## Share of P replaced by As as a control parameter for the volume per atom of B2PN (P3m1)

The aim was to identify the share of P replaced by As at which B2PN (P3m1) has a volume per atom of 9.50 Å³, within 0.05 Å³. To this end, PBE calculations were carried out with VASP. No runs are possible at settings other than 0, 33.3, 66.7 and 100 %.

The search was started at 100 %, where 9.91 Å³ was found. The first run sat at the edge of the available settings and exceeded the target. The search therefore moved inward to 33.3 %, where the result was 9.18 Å³. A linear estimate from the previous two runs suggests 63 %. Accordingly, 66.7 % was chosen as the nearest available setting, yielding 9.53 Å³. The target of 9.50 Å³ is thus met within the tolerance, and the search was concluded after three runs.